## Finding the biaxial strain in the (111) plane at which GaP (zinc blende) has a given density

We want the density of GaP (zinc blende) to be 3.915 g/cm³, within 0.008 g/cm³. The question is which biaxial strain in the (111) plane gives this. Calculations with PBE in VASP 6.6.1 answer it. Calculations are available only at -0.8, 0, +0.8 and +1.6 %.

At 0 %, the first calculation gives 4.012 g/cm³. We have a value that is too high. It is known that stretching a crystal usually lowers its density. This points to +0.8 % as the next setting. That run gives 3.962 g/cm³.

Draw a straight line through the last two results. It meets the target near +1.55 %. We run at +1.6 %, the closest setting. The result is 3.912 g/cm³. That is within the tolerance, and no further run is needed.